## Which strain along [100] under uniaxial stress gives GeO2 (rutile) the wanted maximum zone-centre phonon frequency without LO shift

PBEsol calculations in VASP are used to find at which strain along [100] under uniaxial stress the maximum zone-centre phonon frequency without LO shift of GeO2 (rutile) equals 821.3 cm⁻¹, within 0.9 cm⁻¹. Calculations can be carried out only at the following settings: -2, -1, 0, +1 and +2 %.

The first run, at 0 %, gives 817.3 cm⁻¹. To find the direction, a second run is made at +1 %, because the first value is too low. The result is 812.3 cm⁻¹. Drawing a straight line through the last two results points to about −0.8 %. At −1 %, the nearest setting available, the result is 821.5 cm⁻¹. That result lies within the tolerance, so the search stops here after three runs.